Calculations with PBEsol in GPAW were used to determine the pressure at which HfO2 (rutile) attains a minimum direct gap of 3.73 eV, within 0.01 eV. Each structure had been relaxed with PBE before the present calculations. Within this study, runs can be made at 0, 3, 6 and 12 GPa and at no other setting.

We started at 0 GPa, which gives 3.65 eV. 3 GPa was tried next, because the first run, made at the end of the range of settings, gave a value that was too low and left candidates on one side only. It gave 3.69 eV. A straight line through the last two runs reaches the target at about 6.0 GPa. The nearest available setting, 6 GPa, gives 3.73 eV. The result agrees with the target of 3.73 eV within the tolerance, so the search stopped here.